### Which of the crystals of space group R-3c that contain selenium has the wanted mean nearest-neighbour distance

This search goes through 12 crystals of space group R-3c that contain selenium to find one with a mean nearest-neighbour distance of 2.59 Å, within 0.02 Å. Candidates are calculated one by one with PBEsol, using GPAW 26.7.0.

The following table shows each candidate with its known mean atomic mass.

```
candidate  mean atomic mass (u)
AlBiSe3                      95
SeO3                         32
CdSe3C                       72
YAlSe3                       71
Al2Se3                       58
AlGaSe3                      67
Fe2Se3                       70
NaSe3N                       55
Ga2Se3                       75
LuBSe3                       85
In2Se3                       93
Mn2Se3                       69
```

For crystals of space group R-3c that contain selenium, earlier results give a useful rule: when the mean atomic mass is higher, the mean nearest-neighbour distance is mostly larger too. The choice below follows this rule.

Candidate 1 is Al2Se3, with a calculated mean nearest-neighbour distance of 2.52 Å.

To raise the result, we choose a higher mean atomic mass. The candidate AlGaSe3 (67 u) gives 2.41 Å.

Against the expected tendency, AlGaSe3 moved the result away from the target. The mean atomic mass alone does not determine the outcome. The search goes on. To raise the result, we choose a higher mean atomic mass. The candidate Ga2Se3 (75 u) gives 2.53 Å.

Linear estimate: a mean atomic mass of about 79 u. Nearest candidate left: LuBSe3, with 85 u. Result: 2.11 Å.

LuBSe3 gives a result further from the target, although the rule of thumb suggested otherwise. Other factors besides the mean atomic mass play a role. The search continues. To raise the result, we choose a higher mean atomic mass. The candidate AlBiSe3 (95 u) gives 2.59 Å.

The value is within the tolerance. This crystal is therefore the one sought, and the search ends after five runs.